CaF2 (fluorite): finding the isotropic strain that gives the wanted minimum direct gap

The question here is which isotropic strain brings the minimum direct gap of CaF2 (fluorite) to 8.31 eV, within 0.05 eV. I ran r2SCAN in the unnamed code to find it. The available runs cover -5.95, -5.15, -2.1 and 0 % and nothing in between.

At -2.1 % the result is 8.70 eV. The value is too high. With a single run I cannot tell the direction, so I make a second run at -5.95 %, which gives 9.29 eV.

By a linear estimate from the last two runs, the target lies near +0.44 %. I run the closest available setting, 0 %, and get 8.29 eV. That is close enough, so no further runs were needed.